We look for the strain along [11-20] under uniaxial stress that brings the volume per atom of ReMoSe2S2 (P-6m2) to 17.79 Å³. A deviation of 0.02 Å³ is allowed. The method is PBE+D3(BJ), in GPAW. We can run the calculation at -1.5, -0.75, 0, +0.75 and +1.5 % only.

First run: 0 %. Result: 17.94 Å³. The value so far is too high. We know that stretching a crystal usually gives it more volume. So the next setting is -1.5 %. It gives 17.78 Å³. This meets the target 17.79 Å³. No further runs are needed. Between the runs, the value would be exactly 17.79 Å³ at about -1.406 %.